This search looked among 12 crystals that contain niobium for one with a formation energy of -1.12 eV/atom, within 0.03 eV/atom. Candidates were calculated one after another using r2SCAN+D3(BJ) in VASP. Before the search, the mean nearest-neighbour distance of each candidate was already known from earlier calculations:

| candidate | mean nearest-neighbour distance (Å) |
|---|---|
| NbW3S8 (Cm) | 2.41 |
| NbAlTe2Se2 (P-6m2) | 2.68 |
| NbMoSe4 (P-3m1) | 2.56 |
| TaNbSeS3 (P3m1) | 2.49 |
| NbSeS (R3m) | 2.51 |
| TaNbW2Se8 (Pmm2) | 2.56 |
| NbReTe2S2 (Pmn2_1) | 2.53 |
| TaNbS4 (P-3m1) | 2.47 |
| NbW3S8 (Pm) | 2.42 |
| NbGe2Sb (P3m1) | 2.66 |
| Nb3MoSeS7 (P3m1) | 2.46 |
| NbTe2 (C2/m) | 2.74 |

The choice of the next candidate was guided by earlier results for crystals that contain niobium: in these, a larger mean nearest-neighbour distance was mostly found together with a higher formation energy. First, TaNbS4 was calculated, giving -1.26 eV/atom. The value fell short of the target, so the search moved to a larger mean nearest-neighbour distance, taking NbSeS (2.51 Å). It gave -1.13 eV/atom. With this, the crystal matching -1.12 eV/atom had been found, after two runs.